The question is which of 8 crystals that contain antimony has a longitudinal speed of sound of 5.097 km/s, within 0.040 km/s. It is answered by calculating the longitudinal speed of sound of the candidates one by one, with PBEsol in VASP.

For each candidate, the volume per atom has been calculated before. The values are as follows.

| candidate | volume per atom (Å³) |
|---|---|
| SrBiSbO6 (P312) | 15.28 |
| GaHgSbTe (R3m) | 31.37 |
| TiRhSb (half-Heusler) | 18.61 |
| Ga4SbAsP2 (P-42m) | 22.68 |
| TaFeSb (half-Heusler) | 17.01 |
| Ba2Mg4Sb3As (Cm) | 30.32 |
| Al3In3SbAs3P2 (P31m) | 25.44 |
| Al4Sb3P (Pmm2) | 26.82 |

Among crystals that contain antimony, a larger volume per atom has mostly been found together with a lower longitudinal speed of sound in earlier results. The search is guided by this rule.

The first candidate is Ba2Mg4Sb3As, for which a longitudinal speed of sound of 4.184 km/s is obtained. The result lies below the target. For this reason Ga4SbAsP2 is taken next, as its volume per atom is smaller (22.68 Å³). A value of 5.102 km/s is obtained. With this crystal the target is reached, so no further candidates need to be calculated.